### Controlling the band gap of Si3Ge3N8 (Cc) with the biaxial strain in the (001) plane: a worked exercise

Problem: at which biaxial strain in the (001) plane does the band gap of Si3Ge3N8 (Cc) reach 3.609 eV, within 0.040 eV? We answer this with calculations using LDA in CP2K 2026.2. The geometries used here come from an earlier relaxation with PBE. Runs are possible only at the settings -1.2, 0, +1.2 and +2.4 %.

Step 1: run at +2.4 %. The value is 2.815 eV.

A first result below the target at the outermost setting leaves only one direction open. The search therefore turns to 0 % and finds 3.386 eV.

The linear estimate is -0.9 %. Of the available settings, -1.2 % is nearest. It yields 3.588 eV.

We are done. The setting -1.2 % gives 3.588 eV, which meets the target of 3.609 eV. In total we needed three runs.